The question here is simple: which pressure gives TiAl (P4/mmm) an elastic constant C13 of 106 GPa, to within 2 GPa? We answer it step by step with PBEsol calculations in Quantum ESPRESSO. You cannot pick any setting you like, though. A run can be carried out at 0, 2, 4, 6 and 8 GPa only.

At 0 GPa, the first run comes out at 91 GPa. Because the first run was already at an extreme setting and came out too low, only settings in the other direction remain. We therefore move to 2 GPa, which gives 99 GPa. A straight line through the last two runs reaches the target at about 3.8 GPa. The nearest setting available is 4 GPa, which gives 106 GPa. That is close enough to the target of 106 GPa, and we can stop.